The workflow varies the biaxial strain in the (100) plane for CaZrNi4Ge4 (C2/m). It stops when the calculated strain normal to the plane is within 0.1 % of 1.2 %. All runs use PBEsol in GPAW. Calculations are restricted to the settings -1, -0.5, +0.5 and +1 %.

The search starts at +0.5 %. The result is -0.6 %.

The current value is too low. It is known that a crystal that is stretched in a plane usually gets thinner across it. The search therefore moves to -1 %, which gives 1.2 %. The target of 1.2 % is reached within the tolerance. The search stops after two runs.